One of 11 crystals that contain zinc is to be found whose band gap is 1.94 eV, to within 0.07 eV. PBEsol+U calculations in VASP treat one candidate at a time. Relaxation of the structures was done first, with PBE. The table lists the known mean atomic mass of each candidate.

```
candidate,mean atomic mass (u)
ZnSn2O5 (Cmcm),47.85
Zn2CdO3 (Cmc2_1),48.53
Zn2GeSnO6 (R3),41.81
MgZn2O3 (Cmc2_1),33.84
Zn2TeS (P6_3mc),72.60
ZnHgSe2 (P6_3mc),105.98
Zn3Be2Te3Se2 (R3m),75.49
Zn3Cd2Te3Se2 (R3m),96.17
MgZn3O4 (I-42m),35.56
La4ZnHgSe8 (I-4),103.81
Zn3WPb3Sb2O14 (P321),63.87
```

Since earlier results for crystals that contain zinc mostly pair a higher mean atomic mass with a smaller band gap, the search is guided by the mean atomic mass. The first candidate is ZnHgSe2. Its band gap comes out as 0.00 eV. Since the value is too low, the next candidate has a lower mean atomic mass: Zn2GeSnO6, with 41.81 u. Result: 1.86 eV. The last two results give a linear estimate of about 39.05 u for the mean atomic mass. Among the rest, MgZn3O4 (35.56 u) is nearest. It gives 1.86 eV. The result is below the target. A lower mean atomic mass is needed, so MgZn2O3 (33.84 u) comes next and gives 1.89 eV. This crystal meets the target 1.94 eV, and the search ends.